Finding a chosen shear modulus in one of the crystals that contain cobalt

The task is to find a crystal with a shear modulus of 47.82 GPa, within 2.00 GPa, among 13 crystals that contain cobalt. Calculations run one by one with MACE-MPA-0 in MACE 0.3.16.

For each candidate, the volume per atom is already known from earlier calculations. The values are:

<table>
<tr><th>candidate</th><th>structure</th><th>volume per atom (Å³)</th></tr>
<tr><td>MnCoCuPd</td><td>Pmm2</td><td>13.2</td></tr>
<tr><td>Co3NiCu2</td><td>Cm</td><td>11.3</td></tr>
<tr><td>MnCoNi9Pt</td><td>P4mm</td><td>11.6</td></tr>
<tr><td>MnCoNiPd</td><td>Pmm2</td><td>12.9</td></tr>
<tr><td>Co6PdPtSi8</td><td>R3</td><td>11.6</td></tr>
<tr><td>Co3NiCu4</td><td>C2</td><td>11.4</td></tr>
<tr><td>MgCd2Co3O6</td><td>P3m1</td><td>13.7</td></tr>
<tr><td>Mn2GaCo4Si</td><td>R-3m</td><td>11.4</td></tr>
<tr><td>CoPd2PtGe4</td><td>Pm</td><td>15.7</td></tr>
<tr><td>Co2Ni2PtSi10</td><td>R3m</td><td>13.8</td></tr>
<tr><td>Al7Co2Ni2Cu4</td><td>P3m1</td><td>14.1</td></tr>
<tr><td>NbCoCuAg</td><td>Pmmm</td><td>14.7</td></tr>
<tr><td>CoCu5</td><td>P-3m1</td><td>11.8</td></tr>
</table>

Among crystals that contain cobalt, a larger volume per atom mostly goes with a lower shear modulus. This is known from earlier results. The search uses it to pick candidates. The search starts with MnCoNi9Pt, which gives 98.24 GPa. That is too high. Next comes a crystal with a larger volume per atom: NbCoCuAg, at 14.7 Å³. It gives 38.18 GPa. Drawing a straight line through the last two results gives a volume per atom of about 14.2 Å³. Al7Co2Ni2Cu4, at 14.1 Å³, is the nearest candidate left. Its result is 48.93 GPa. The target was 47.82 GPa. This crystal meets it. No further candidates are needed.